### Biaxial strain in the (010) plane as a means of setting the mean nearest-neighbour distance of ScAlO3 (Pnma)

At which biaxial strain in the (010) plane does the mean nearest-neighbour distance of ScAlO3 (Pnma) reach 1.9296 Å, within 0.0010 Å? This was determined by PET-OMat-S calculations in UPET. Calculations are available only at -1.5, -0.75, 0, +0.75 and +1.5 %.

Starting at 0 %, the calculation returns 1.9418 Å. The result up to this point is too high. Given that stretching a crystal usually moves its atoms apart, the setting -0.75 % is taken next, and it gives 1.9357 Å. The last two runs, joined by a straight line, point to approximately -1.50 %. At -1.5 %, the closest available setting, the value is 1.9301 Å. This value meets the target within the tolerance, and the search is therefore complete.